The goal is a volume per atom of 12.79 Å³ for ScTaPb2O6 (P4/mmm), give or take 0.05 Å³. The question is what pressure gets there. We use PBEsol calculations in VASP 6.6.1 to find out. Runs were possible at a fixed set of settings only. These were 0, 4, 8 and 16 GPa.

A first calculation at 0 GPa gives 13.32 Å³.

The search tries 4 GPa next and gets 13.03 Å³. The reason for this choice is simple. The value was too high, and pressure lowers the volume per atom.

Draw a straight line through the last two points. It reaches the target near 7.3 GPa. At 8 GPa, the nearest option, the result is 12.77 Å³.

The target is reached, and the search ends after three runs.